### How the biaxial strain in the (010) plane sets the maximum atomic spin moment of Cs4VGaAs4 (I222)

At which biaxial strain in the (010) plane does the maximum atomic spin moment of Cs4VGaAs4 (I222) reach 0.12 μB, within 0.01 μB? We answer this with LDA calculations in SIESTA. All calculations start from structures that had already been relaxed with PBEsol. The choice is restricted to the settings -3.6, -2.4, -1.2 and 0 %, since runs are possible at these values only.

We start at 0 %, which gives 0.18 μB. Next came -2.4 %, which gave 0.06 μB. It was chosen because the first run, made at the outermost setting, had produced a value that was too high, leaving only the settings on one side. A linear estimate through the two most recent results points to about -1.2 %. At -1.2 %, the nearest setting available, we get 0.12 μB. With the result inside the tolerance around the target of 0.12 μB, the search is complete.